At which pressure does the density of NiRuSi2 (P4/mmm) come to 7.639 g/cm³, within 0.010 g/cm³? We find out with PBE in CP2K. Only a fixed set of settings is available: 0, 1.5, 3 and 6 GPa.

We start at 3 GPa. The result is 7.538 g/cm³. Here pressure raises the density. Our result is too low, so 6 GPa is the sensible next step. It yields 7.635 g/cm³. The result is within the tolerance, so no further run is needed.